# Selection by maximum zone-centre phonon frequency without LO shift among crystals of four elements

Among 11 crystals of four elements, one with a maximum zone-centre phonon frequency without LO shift of 663.06 cm⁻¹, within 20.00 cm⁻¹, is sought. The maximum zone-centre phonon frequency without LO shift is calculated for one candidate at a time at the MACE-MPA-0 level with MACE.

For each candidate, the volume per atom obtained in earlier calculations is summarised in the table below.

\begin{tabular}{lr}
\hline
candidate & volume per atom (Å³) \\
\hline
SrCaAl4Si4 (P2/m) & 21.8 \\
Ba3HfTi2O9 (P-3m1) & 13.7 \\
TaNbH2O6 (R3) & 9.3 \\
SmTiSO2 (P4/mmm) & 14.8 \\
TaAl5CuW (P4/mmm) & 14.8 \\
AlGaAg2O4 (P-6m2) & 12.0 \\
LaAgTeO (P3m1) & 25.9 \\
Cr2FeSe2S2 (C2/m) & 17.8 \\
LiMg2Sc3In2 (P-4m2) & 22.1 \\
Ba4TaGaO8 (C2/m) & 16.4 \\
YSc2InN4 (P2/m) & 12.6 \\
\hline
\end{tabular}

Candidates are selected on the basis that, for crystals of four elements, earlier results mostly link a larger volume per atom with a lower maximum zone-centre phonon frequency without LO shift.

The search begins with YSc2InN4, for which a maximum zone-centre phonon frequency without LO shift of 582.90 cm⁻¹ is calculated. The value falls short of the target, so a candidate with a smaller volume per atom is chosen. For AlGaAg2O4 (12.0 Å³), 658.88 cm⁻¹ is obtained. This result is within the tolerance, so this crystal was identified as the one sought.